Search among sheets that contain germanium for a crystal with a specified electron affinity

From 12 sheets that contain germanium, a crystal with an electron affinity of 3.589 eV, within 0.070 eV, was sought. Each candidate was calculated individually with r2SCAN+rVV10 in VASP. Before the properties were calculated, each structure had been relaxed at the rev-vdW-DF2 level. For each candidate, the band gap was already available from earlier calculations and is listed here.

```
candidate	form	band gap (eV)
Ge2BrN	2 layers	1.018
Sc2Ge2S5	single layer	1.181
GePbO2	2 layers	2.279
GeS	3 layers	1.576
GeSnPCl	2 layers	1.160
GeSe	2 layers	1.155
Ge3SnSe4	2 layers	1.120
Ge4SeS3	single layer	1.351
Ge2SeS	single layer	1.478
GeSnBi4Te8	single layer	0.892
Sc2Ge2Se5	2 layers	1.043
GeSnSeS	single layer	0.841
```

Earlier results for sheets that contain germanium showed that those with a larger band gap mostly had a smaller electron affinity. This guided the choice of candidates.

Starting with GeSnBi4Te8, we obtained 4.242 eV. As the last result was too high, the search moved to a larger band gap and took Sc2Ge2S5 (1.181 eV), giving 5.008 eV. Contrary to the expected trend, Sc2Ge2S5 gave a value further from the target, which showed that the band gap was not the sole factor. The search was continued. The next candidate, GeS, was chosen for its larger band gap of 1.576 eV, because the previous value was too high. It gave 3.549 eV. This matched the target of 3.589 eV within the tolerance, so this crystal was the one being looked for.